# Which of the crystals that contain oxygen has the wanted minimum direct gap

I am looking for a crystal among 13 crystals that contain oxygen whose minimum direct gap is 4.3 eV, within 0.1 eV. Each candidate is calculated in turn with r2SCAN in GPAW. The formation energy of each candidate is known from earlier calculations and is listed below.

| candidate | structure | formation energy (eV/atom) |
|---|---|---|
| VAg3O4 | I-42m | -1.20 |
| La2LuInO6 | R3 | -3.19 |
| Ba2TiPbO6 | Pmm2 | -2.62 |
| MgSiO3 | R3c | -2.80 |
| Ta2O5 | Cmmm | -3.07 |
| Pb2SO5 | C2/m | -1.51 |
| BaO | rock salt | -2.71 |
| ZrHfO4 | Pmn2_1 | -3.73 |
| SnSiO4 | R-3m | -2.12 |
| LaYNb2O8 | P2 | -3.45 |
| ScTaO4 | I4_1/a | -3.42 |
| K2Zn6O7 | P4_2/mnm | -1.60 |
| SrHfO3 | cubic perovskite | -3.61 |

Earlier results for crystals that contain oxygen show that those with a higher formation energy mostly have a smaller minimum direct gap. This guides the choice of the next candidate. Starting with K2Zn6O7, the minimum direct gap is 1.4 eV. That is too low, so the next candidate should have a lower formation energy: La2LuInO6, with -3.19 eV/atom. It gives 4.3 eV. This is the crystal that was looked for, so the search ends here.